Which of 8 crystals of space group Cm has a formation energy of -2.23 eV/atom, within 0.08 eV/atom? We calculate the formation energy one candidate at a time with PW91 in SIESTA. Each candidate's mean atomic mass, known in advance, is given in the table.

| candidate | mean atomic mass (u) |
|---|---|
| SiGe5Sn6 | 92 |
| Li4SiGeO6 | 19 |
| ScAl3O6 | 22 |
| Zn3CdO4 | 47 |
| Zr4Si5Ge3 | 60 |
| ScIn3O6 | 49 |
| ScGa3O6 | 35 |
| In4As3P | 89 |

Prior data on crystals of space group Cm link a higher mean atomic mass with a higher formation energy in most cases. This relation directs the search.

For ScIn3O6, the first candidate, the formation energy comes out as -2.03 eV/atom. Too high: the next candidate needs a lower mean atomic mass. Zn3CdO4, at 47 u, yields -1.37 eV/atom. Zn3CdO4 departs from the rule of thumb, as its result lies further from the target. Factors beyond mean atomic mass play a role. To lower the result, the search moves to a lower mean atomic mass with ScAl3O6 (22 u), which gives -3.18 eV/atom. The last two results, joined by a straight line, point to a mean atomic mass of roughly 35 u. ScGa3O6, with 35 u, is nearest among those left and returns -2.30 eV/atom. With the target of -2.23 eV/atom met, this crystal is the one sought, found after four runs.